Using PBEsol in VASP, we go through 12 crystals that contain bismuth one by one, looking for a volume per atom of 12.4 Å³ within 0.7 Å³. The table below lists the mean atomic mass of each candidate, which is already known.

```
candidate	structure	mean atomic mass (u)
NbBiSe4	Cmmm	103.0
SrCaMg4Bi4	P2/m	106.1
Cu2AuBi	F-43m	133.3
MgTiBi2O6	R-3	58.6
Bi5As3Te6	Pm	145.4
NaPb2BiO6	P4mm	74.2
Na2BiSbO6	R3	47.3
MnBi	NiAs type	132.0
NaBiTeSe	R3m	109.6
Ca2Mg4Bi3As	P3m1	87.9
CdPbBi2	P-4m2	184.4
GaBiN2	P3m1	76.7
```

To pick the next candidate, it helps that in earlier results for crystals that contain bismuth, those with a higher mean atomic mass mostly had a larger volume per atom.

1. Our first calculation is for SrCaMg4Bi4 and gives 30.4 Å³.
2. The result is too high, so the next mean atomic mass should be lower. Na2BiSbO6 has 47.3 u. It gives 12.5 Å³.

This is the crystal we were looking for, so the search stops here.